Selecting from crystals that contain platinum by net spin moment per atom

Among 13 crystals that contain platinum, one with a net spin moment per atom of 1.7 μB is sought. The tolerance is 0.1 μB. Candidates are calculated one after another with revPBE in FLEUR MaX-R8.1. The structures used here come from an earlier relaxation with PBE. The following table gives the density of states near the Fermi level of each candidate. The values come from earlier calculations.

| candidate | structure | DOS within 0.2 eV of the Fermi level (states/eV per atom) |
|---|---|---|
| MnPtSb | half-Heusler | 0.3 |
| CoNiPt2 | Pmmm | 1.2 |
| Fe3NiPdPt | Pmm2 | 0.6 |
| DyPtBi | half-Heusler | 5.3 |
| Co2NiPt | I4/mmm | 1.1 |
| Fe2Ni3Pt3 | Cmmm | 0.8 |
| FeNiPt2 | Pmmm | 1.0 |
| CoNiPt2 | Cmmm | 1.3 |
| Fe3Pt | Cu3Au type | 1.1 |
| NiPdPt2 | Pmmm | 1.5 |
| NdPt5 | P6/mmm | 3.4 |
| Mn2PdPt | P4/mmm | 0.5 |
| MnFePt6 | P4/mmm | 0.8 |

For crystals that contain platinum, earlier results link density of states near the Fermi level and net spin moment per atom. A higher value of one mostly comes with a lower value of the other. The choice of candidates follows this.

1. The first candidate is Mn2PdPt. Its net spin moment per atom comes out as 2.2 μB.
2. This is above the target. The next crystal is NiPdPt2, whose density of states near the Fermi level of 1.5 states/eV per atom is higher. It gives 0.4 μB.
3. This result is too low. A crystal with a lower density of states near the Fermi level is therefore next. This is Fe2Ni3Pt3, with a density of states near the Fermi level of 0.8 states/eV per atom. It gives 1.2 μB.
4. The value is below the target. The next candidate should have a lower density of states near the Fermi level. Fe3NiPdPt has 0.6 states/eV per atom, and it gives 1.7 μB.

The result for Fe3NiPdPt is 1.7 μB. This meets the target.